Target: a maximum zone-centre phonon frequency without LO shift of 536.32 cm⁻¹, within 10.00 cm⁻¹, for one of 12 crystals that contain zinc. Calculations are done one at a time with PBEsol in VASP 6.6.1.

Known mean atomic masses of the candidates:

| candidate | structure | mean atomic mass (u) |
|---|---|---|
| MgZnS2 | R3m | 38 |
| ZnAl2 | CdI2 type | 40 |
| MgZn2SeS2 | Imm2 | 50 |
| MgZnO2 | P-4m2 | 30 |
| ZnGa | WC type | 68 |
| ZnBeTe2 | P3m1 | 82 |
| ZnSnO2 | R3m | 54 |
| MgZn4Te5 | I-4m2 | 92 |
| Mg3ZnTe4 | P-43m | 81 |
| ZnHgTeSe | Pmm2 | 118 |
| VZn3 | Cu3Au type | 62 |
| Zn2FeH6 | Fm-3m | 21 |

Guide for the choice: in earlier results for crystals that contain zinc, a higher mean atomic mass mostly comes with a lower maximum zone-centre phonon frequency without LO shift.

1. First candidate: Mg3ZnTe4, with a maximum zone-centre phonon frequency without LO shift of 272.40 cm⁻¹.
2. The result lies below the target. The next candidate therefore has a lower mean atomic mass: ZnGa, at 68 u, which gives 135.21 cm⁻¹.
3. The rule of thumb fails for ZnGa: its result lies further off. The mean atomic mass is only a rough guide. To bring the value up, MgZn2SeS2 is chosen (mean atomic mass 50 u, lower). Result: 344.36 cm⁻¹.
4. Linear estimate: target at a mean atomic mass near 33 u. Of the remaining candidates, MgZnO2 at 30 u comes closest. Result: 536.77 cm⁻¹.

This crystal fits the target, and the search ends after four runs.